We look for a crystal with a maximum zone-centre phonon frequency without LO shift of 277 cm⁻¹, allowing 9 cm⁻¹, among 10 crystals that contain cobalt. One candidate at a time is calculated with PBE in VASP 6.6.1.

For all candidates the mean atomic mass is known beforehand. The table below gives it.

```
candidate   structure  mean atomic mass (u)
CoCuSbP          P3m1                    69
HfCo3C2        P6/mmm                    63
CoAg             Cmmm                    83
NbCoRu2        P4/mmm                    88
TaCoRu2        P4/mmm                   111
Co2Ag       CdI2 type                    75
LaCo2SiGe        I4mm                    71
CdFeCo2       Heusler                    72
Zr4Co4Sb3P      P-43m                    83
CoRuSi2        P4/mmm                    54
```

Within crystals that contain cobalt, the maximum zone-centre phonon frequency without LO shift has mostly been lower where the mean atomic mass is higher, according to earlier results. This rule, limited to crystals that contain cobalt, steers the choice of candidates.

The first calculation, for Zr4Co4Sb3P, gives a maximum zone-centre phonon frequency without LO shift of 262 cm⁻¹. The value is too low. A lower mean atomic mass should help, so Co2Ag (75 u) is next. Its result is 278 cm⁻¹. This crystal is the one that was looked for, so the search ends here.